For GaInP2 (P3m1), we search for the strain along [0001] under uniaxial stress that gives a mean nearest-neighbour distance of 2.3987 Å, with a tolerance of 0.0010 Å. The calculations use PBEsol in Quantum ESPRESSO. Runs can only be done at the following settings: -1, 0, +1 and +2 %.

The first setting is 0 %, which gives 2.4048 Å. It helps to remember that stretching a crystal usually moves its atoms apart. Our value is too high, so -1 % is the next setting on the right side, and it gives 2.3982 Å. That is close enough to 2.3987 Å, and the search ends after two runs. For the record, interpolation between runs gives about -0.92 % for exactly 2.3987 Å.